Which share of Sb replaced by As puts the lattice parameter a of Ga2In4Sb3P3 (Cm) at 14.1824 Å, allowing 0.0200 Å either way? Runs with MACE-MPA-0 in MACE provide the answer. Runs were possible at a fixed set of values, namely 0, 33.3, 66.7 and 100 %.

A first run at 66.7 % returns 13.9367 Å. This falls short of the target. With only one run, the right direction is unknown. A second run at 0 % gives 14.1926 Å. The value at 0 % is 14.1926 Å, close enough to 14.1824 Å. The whole search needed two runs. An exact 14.1824 Å would lie at about 2.7 %, if we interpolate between the runs.